Calculations with PBEsol in the unnamed plane-wave code are performed on one candidate at a time to find which of 12 crystals that contain magnesium has a minimum direct gap of 2.02 eV, within 0.10 eV.

For each candidate, the mean nearest-neighbour distance obtained in earlier calculations is given in the table below.

```
candidate,structure,mean nearest-neighbour distance (Å)
Mg2Zn3Te5,R3m,2.6664
MgCd2Te3,Cmc2_1,2.7949
Mg3ZnSi2O8,R-3m,1.7831
Mg4TiSiO8,F-43m,1.8335
Mg2SnSe3,Immm,2.7467
MgH2SeO5,C2/c,1.4780
MgCdSi2P4,I-4,2.3224
MgCu2SnS4,I-42m,2.3220
Mg3As2,Pn-3m,2.6679
MgHfN2,I4_1/amd,2.1895
Mg2GaIn3O8,R-3m,2.0451
Mg2Zn3CdO6,P3m1,2.1400
```

In earlier results for crystals that contain magnesium, crystals with a larger mean nearest-neighbour distance were mostly found to have a smaller minimum direct gap, and this was taken into account in choosing the next candidate. The first candidate is MgCu2SnS4, for which a minimum direct gap of 0.27 eV is obtained. The result lies below the target. Accordingly, Mg3ZnSi2O8, whose mean nearest-neighbour distance of 1.7831 Å is smaller, is calculated next and gives 3.66 eV. A linear estimate from the two most recent results suggests a mean nearest-neighbour distance of roughly 2.0438 Å. The closest candidate left is Mg2GaIn3O8, at 2.0451 Å, which yields 1.97 eV. This crystal meets the target within the tolerance and is thus the one being looked for.